# Which biaxial strain in the (0001) plane brings HfSeS (P3m1) to the wanted maximum zone-centre phonon frequency without LO shift?

We calculate the maximum zone-centre phonon frequency without LO shift of HfSeS (P3m1) with LDA in the unnamed plane-wave code at several values of the biaxial strain in the (0001) plane, and stop when it reaches 293 cm⁻¹ within 2 cm⁻¹. At present the workflow accepts just the settings -3, -1.5, 0, +1.5 and +3 %.

The first run, at 0 %, gives 304 cm⁻¹. This is too high, and one run does not show which way to go, so we make a second run at -1.5 %. It gives 313 cm⁻¹.

A linear estimate from the last two runs puts the target near +1.8 %. We run the nearest available setting, +1.5 %, and get 294 cm⁻¹. This falls within the tolerance, which completes the search in three runs.